Using PET-OMAD-S calculations in UPET, one crystal at a time, we look among 15 crystals of space group Imm2 for a shear modulus of 98 GPa, within 6 GPa.

From earlier calculations we have the formation energy for each candidate. These values are shown below.

| candidate | formation energy (eV/atom) |
|---|---|
| Ga3In2Sb2As3 | −0.17 |
| W4Si7Ge | −0.38 |
| Si4Ge3SnC2 | 0.26 |
| NbVAsP | −0.83 |
| MgZnHgTe3 | −0.44 |
| Ga2In3As2P3 | −0.24 |
| Ga2InP3 | −0.32 |
| AlGaInSb3 | −0.10 |
| Ti2RuMoN2 | −0.87 |
| In3AsP2 | −0.20 |
| Zr2HfCN2 | −1.69 |
| TiTa2NbAl8 | −0.32 |
| W5Si9Ge | −0.40 |
| Al2InP3 | −0.44 |
| GaIn2As2N | −0.05 |

Earlier results for crystals of space group Imm2 show that formation energy and shear modulus mostly move in opposite directions, so that a higher formation energy tends to go with a smaller value of shear modulus. We use this to guide the choice among the candidates.

First we calculate MgZnHgTe3 and obtain a shear modulus of 14 GPa. We are below the target and therefore move to a lower formation energy. For Ti2RuMoN2, at −0.87 eV/atom, we find 113 GPa. A linear estimate from the last two points places the target at a formation energy of roughly −0.80 eV/atom. We therefore take NbVAsP (−0.83 eV/atom), the nearest of those left, and obtain 95 GPa. The result meets the condition, so this is the crystal sought, found after three runs.